Searching among gallium-doped crystals for a wanted maximum gap near the Fermi level

Which of 12 gallium-doped crystals has a maximum gap near the Fermi level of 3.893 eV, within 0.100 eV? To find out, the maximum gap near the Fermi level is calculated for one candidate at a time with PBEsol in VASP 6.6.1.

Before the search begins, it helps to recall the distance to the site's neighbours of each candidate, which earlier calculations have already provided. These values are given in the following table.

```
candidate,crystal structure,defect,mean distance to neighbours (Å)
SnSiO4,Cmmm,"Ga-doped, +2% biaxial strain in the (001) plane, cell of 24 atoms",2.01
KLiSnN2,P-4m2,"Ga-doped, cell of 30 atoms",2.01
AlInCdO4,Imma,"Ga-doped, cell of 28 atoms",1.96
Si2PbC3,P3m1,"Ga-doped, cell of 36 atoms",2.07
GeSn3O8,Cmmm,"Ga-doped, cell of 24 atoms",2.01
V3Al3N8,R3,"Ga-doped, cell of 28 atoms",1.92
AlSb,zinc blende,"Ga-doped, cell of 32 atoms",2.66
ZrGeO4,I4_1/a,"Ga-doped, cell of 24 atoms",1.86
Si4GeSnN8,P1,"Ga-doped, cell of 28 atoms",1.97
Si3Ge3N8,Cc,"Ga-doped, cell of 28 atoms",1.89
Mg2C,antifluorite,"Ga-doped, cell of 24 atoms",2.29
BeO,P4_2/mnm,"Ga-doped, cell of 32 atoms",1.97
```

Since earlier results for gallium-doped crystals show that a larger distance to the site's neighbours mostly goes with a smaller maximum gap near the Fermi level, the distance to the site's neighbours of each candidate serves as a guide in choosing which one to try. The first candidate is Ga-doped Mg2C, and its maximum gap near the Fermi level comes out as 0.691 eV. Being below the target, the result points toward a smaller distance to the site's neighbours, so we calculate Ga-doped ZrGeO4 (1.86 Å) and find 3.896 eV. With that, the search is over, since this crystal matches the target within the tolerance after two runs.